The search covers 9 crystals that contain zinc. For each candidate, UPET 0.3.1 calculates the elastic constant C11 with PET-OMAD-S. The target is 78 GPa, with a tolerance of 2 GPa.

The table below gives the known mean nearest-neighbour distance of each candidate. The values are taken from earlier calculations.

\begin{tabular}{lr}
\hline
candidate & mean nearest-neighbour distance (Å) \\
\hline
ZnCd3S4 (P-4m2) & 2.45 \\
Zn2HgTe2Se (P3m1) & 2.57 \\
ZnInPTe (R3m) & 2.46 \\
Zn3BeS4 (P3m1) & 2.23 \\
Mg2Zn2Cd2Se5S (P3m1) & 2.51 \\
MgZn2CdS4 (I-42m) & 2.37 \\
Zn2CdHg3Se3S3 (P31m) & 2.44 \\
Zn3CdO4 (P3m1) & 1.99 \\
Zn4CdS5 (I-4m2) & 2.34 \\
\hline
\end{tabular}

In earlier results for crystals that contain zinc, the mean nearest-neighbour distance and the elastic constant C11 mostly move in opposite directions. Candidates with a larger mean nearest-neighbour distance are therefore expected to have a lower elastic constant C11. This guides the choice.

The search begins with ZnInPTe, which gives an elastic constant C11 of 99 GPa. The value is too high. Zn2HgTe2Se is calculated next, because its mean nearest-neighbour distance of 2.57 Å is larger. The result is 79 GPa. The target of 78 GPa is met by this crystal. The search stops after two runs.